# A crystal with a chosen effective hole mass from among crystals that contain nitrogen

This search covers 9 crystals that contain nitrogen and targets an effective hole mass of 1.10 mₑ within 0.04 mₑ. The effective hole mass is calculated for each candidate in turn, with TASK in VASP. The geometries used here come from earlier relaxations with HSE06.

From earlier calculations, the candidates have the following values of band gap.

| candidate | band gap (eV) |
|---|---|
| Si2N2O (Cmc2_1) | 7.41 |
| InBN2 (R3m) | 1.64 |
| ZnAlNO (Pmc2_1) | 3.35 |
| AlHgNO (Pmma) | 3.40 |
| Si3N4 (P6_3/m) | 6.02 |
| YSc2InN4 (P2/m) | 1.70 |
| YScAlInN4 (P2/m) | 2.36 |
| MgAlNO (Pmc2_1) | 4.73 |
| GaBN2 (R3m) | 3.94 |

Since earlier results for crystals that contain nitrogen mostly pair a larger band gap with a larger effective hole mass, we choose candidates accordingly. We start with InBN2, which gives 0.42 mₑ. The result is below the target. Next is GaBN2, with a larger band gap of 3.94 eV, giving 0.56 mₑ. Since the value falls short, we try MgAlNO, whose band gap is larger at 4.73 eV. It gives 1.51 mₑ. The search ends without a hit. Going by the results so far and the rule we followed, the band gap of the wanted crystal should lie between 3.94 eV and 4.73 eV. None of the untried candidates meets this. For reference, the nearest result was 1.51 mₑ, for MgAlNO.